The biaxial strain in its plane is sought at which CdCl2 (single layer) has an ionisation energy of 8.145 eV, with a tolerance of 0.004 eV. Calculations with PW91 in VASP decide the question. The set of permitted settings is restricted to -1, 0, +1 and +2 %.

The search begins at 0 %, where the value obtained is 8.097 eV. This is too low. A single run does not show the direction of change, so a second run is made at +1 %, giving 8.130 eV. The last step moved in the right direction but not far enough, so the next run is at +2 %, further on. It gives 8.147 eV. The tolerance is met, and no further runs are needed. The search took three runs.

Every run from the preceding description appears in the table below, in sequence.

| strain (%) | ionisation energy (eV) |
|---|---|
| 0 | 8.097 |
| 1 | 8.130 |
| 2 | 8.147 |